Finding a crystal with a chosen elastic constant C44 among elemental crystals

This section searches 9 elemental crystals for an elastic constant C44 of 36.49 GPa, with a tolerance of 9.00 GPa. The elastic constant C44 is calculated for each candidate in turn, with PW91 in VASP 6.6.1.

Earlier calculations provide the volume per atom for all candidates, shown in the table.

\begin{tabular}{lr}
\hline
candidate & volume per atom (Å³) \\
\hline
Ge (P4\_32\_12) & 21.76 \\
Ta (bcc) & 18.32 \\
Au (fcc) & 18.07 \\
Ir (fcc) & 14.66 \\
Ru (fcc) & 13.89 \\
K (bcc) & 73.51 \\
Pt (fcc) & 15.77 \\
Cu (fcc) & 12.01 \\
Si (P6\_3/mmc) & 20.43 \\
\hline
\end{tabular}

In earlier results for elemental crystals, volume per atom and elastic constant C44 have mostly moved in opposite directions, a larger volume per atom going with a lower elastic constant C44. This helps decide which candidate to try. Starting with Ir, the elastic constant C44 comes out at 250.17 GPa. That is too high, so a crystal with a larger volume per atom comes next: K, whose volume per atom is 73.51 Å³. It gives 2.73 GPa. The value falls short of the target. Next is Ge, which has a smaller volume per atom (21.76 Å³), and it gives 42.76 GPa. Since the value is within the tolerance, this crystal is the answer, and no further crystals need to be checked.